Using VASP 6.6.1 with PBE, I looked for the biaxial strain in the (10-10) plane at which the volume per atom of LuScTi2O6 (P-3m1) came to 12.272 Å³, allowing a deviation of 0.010 Å³. The calculations could only be run at 0, +0.8, +1.6 and +2.4 %.

I started at 0 %, which gave 12.063 Å³. With the result too low, I used the fact that stretching a crystal usually gives it more volume to pick the side of the next step. +1.6 % gave 12.277 Å³. With that run inside the tolerance, the search was complete after two runs. By interpolation between the runs, the value of exactly 12.272 Å³ corresponded to roughly +1.563 %.